# Which of the crystals that contain niobium has the wanted minimum direct gap

Goal: find, among 10 crystals that contain niobium, a crystal whose minimum direct gap is 1.73 eV within 0.09 eV. Calculations use PBEsol in VASP 6.6.1, one candidate at a time. Earlier calculations already give the formation energy of every candidate, listed below.

| candidate | formation energy (eV/atom) |
|---|---|
| NbTlPt (half-Heusler) | -0.133 |
| Ba2YNbO6 (Fm-3m) | -3.213 |
| NbPb2BiO6 (Pmm2) | -1.707 |
| NbRuBi (half-Heusler) | -0.053 |
| Nb8Ag2O21 (C2/m) | -2.499 |
| NaNbSe3 (R3c) | -0.708 |
| NbAlO4 (I-4m2) | -2.871 |
| BaScNbPbO6 (R3) | -2.832 |
| TaNbSe5 (Pmm2) | -0.381 |
| LiNb2AgO6 (R32) | -2.274 |

Within crystals that contain niobium, earlier results mostly pair a higher formation energy with a smaller minimum direct gap. The selection follows this.

1. First candidate: NbPb2BiO6, with a minimum direct gap of 1.62 eV.
2. Since this falls short, a candidate with a lower formation energy is chosen: LiNb2AgO6 (-2.274 eV/atom), which returns 1.34 eV.
3. LiNb2AgO6 moves the value away from the target, contrary to the rule of thumb. The formation energy alone does not decide the outcome, so the search continues. With the value too low, NbAlO4 comes next for its lower formation energy of -2.871 eV/atom, and it gives 1.86 eV.
4. The linear estimate from the last two results is a formation energy of about -2.722 eV/atom. Of the crystals left, BaScNbPbO6, at -2.832 eV/atom, is nearest, and it gives 2.85 eV.
5. Against expectation, BaScNbPbO6 lands further from the target. Clearly formation energy is not the only factor, and the search continues. With the value too high, Nb8Ag2O21 comes next for its higher formation energy of -2.499 eV/atom, and it gives 1.73 eV.

Found it. This crystal meets the tolerance after five runs.